The aim was to identify, among 15 crystals of space group R3m, a crystal whose shear modulus is 99.8 GPa to within 7.0 GPa, with each candidate calculated in turn by PET-MAD-S 1.6 in UPET.

The following table collects the mean nearest-neighbour distances of the candidates, which are known from earlier calculations.

| candidate | mean nearest-neighbour distance (Å) |
|---|---|
| TiAlCN | 2.084 |
| Al2GaInSb4 | 2.683 |
| YSc2GaN4 | 2.241 |
| In5As4P | 2.615 |
| In5SbAsP3 | 2.594 |
| Al4Cd2Se7S | 2.539 |
| ZnHgSeS | 2.420 |
| AlInP2 | 2.412 |
| SiGeSn2 | 2.596 |
| Mg2AuN | 2.298 |
| B5P2N3 | 1.648 |
| TiMoSiC | 2.235 |
| Mg3Cd4Te6Se | 2.775 |
| ZrHf2Ti2N5 | 2.200 |
| Al5Sb3As2 | 2.550 |

Since earlier results for crystals of space group R3m show that a larger mean nearest-neighbour distance mostly goes with a lower shear modulus, the candidates are chosen with this in mind.

1. For the first candidate, In5As4P, the calculation gives 24.6 GPa.
2. As the result is too low, Mg2AuN was taken next because of its smaller mean nearest-neighbour distance, 2.298 Å, and it gives 45.7 GPa.
3. Being too low, this led us to a candidate with a smaller mean nearest-neighbour distance, namely TiAlCN (2.084 Å), for which the calculation gives 199.1 GPa.
4. On a linear estimate from the two most recent results, the target corresponds to a mean nearest-neighbour distance near 2.223 Å. The closest remaining candidate is TiMoSiC, at 2.235 Å. Its result is 99.8 GPa.

Since this lies within the tolerance, this crystal is the one that was looked for, and four runs were needed in all.